Among 10 crystals of two elements, which one has a Young's modulus of 124.8 GPa, to within 8.0 GPa? Candidates are calculated one after the other with vdW-DF-C09 in SIESTA.

The following table gives the volume per atom of each candidate, taken from previous calculations.

| candidate | volume per atom (Å³) |
|---|---|
| GaP (wurtzite) | 20.7 |
| Ni3Si (Cu3Au type) | 10.4 |
| BP (wurtzite) | 11.9 |
| ZrS2 (CdI2 type) | 21.7 |
| Li3As (Fm-3m) | 14.5 |
| WS3 (ReO3 type) | 25.2 |
| K2Se (antifluorite) | 36.5 |
| InP (wurtzite) | 26.0 |
| MoS2 (R-3m) | 17.0 |
| AlP (wurtzite) | 20.9 |

In earlier results for crystals of two elements, those with a larger volume per atom have mostly shown a lower Young's modulus. The search makes use of this relation when selecting candidates. The first candidate is ZrS2, whose Young's modulus comes out as 76.6 GPa. This is too low, so a crystal with a smaller volume per atom is chosen next: MoS2, with a volume per atom of 17.0 Å³. It gives 119.7 GPa. This crystal is therefore the one sought, and the search ends after two runs.